# Matching the density of K3Ta3B2O12 (P-62m) to a target through the share of Ta replaced by Nb

Question: which share of Ta replaced by Nb gives K3Ta3B2O12 (P-62m) a density of 5.2 g/cm³, to within 0.1 g/cm³? Runs with MACE at the MACE-MPA-0 level settle it. The possible settings are 0, 33.3, 66.7 and 100 %, and no others.

At 66.7 %, the starting value is 4.2 g/cm³. The value is too low. With only one point, the direction is unclear, so we try 100 %, which gives 3.7 g/cm³.

A linear estimate from the last two runs puts the target at about 0 %, so we run the closest setting, 0 %, and get 5.4 g/cm³. With the target between the values at 0 % and 66.7 %, a run at 33.3 % follows, giving 4.8 g/cm³. No available setting reaches 5.2 g/cm³ within tolerance. It lies between the results for the neighbours 0 % and 33.3 %, of which 0 % is closer, with 5.4 g/cm³. A straight line between them gives about 11 %.